The share of Br replaced by Cl at which CuBr (zinc blende) attains a longitudinal speed of sound of 4.118 km/s, within 0.030 km/s, is sought through calculations with PBEsol in VASP 6.6.1. The runs are restricted to 0, 25, 50, 75 and 100 %.

A first calculation at 0 % yields 3.603 km/s.

The next run uses 25 % and gives 3.696 km/s. It lies on the only remaining side, because the first run, at an extreme setting, was too low.

Continuing in the same direction to 75 % gives 3.986 km/s.

A straight line through the last two runs reaches the target at about 98 %, and the nearest available setting, 100 %, gives 4.139 km/s.

This is within the tolerance of the target, and the search ends.

A complete list of the runs, in the order made, follows.

| share replaced (%) | longitudinal speed of sound (km/s) |
|---|---|
| 0 | 3.603 |
| 25 | 3.696 |
| 75 | 3.986 |
| 100 | 4.139 |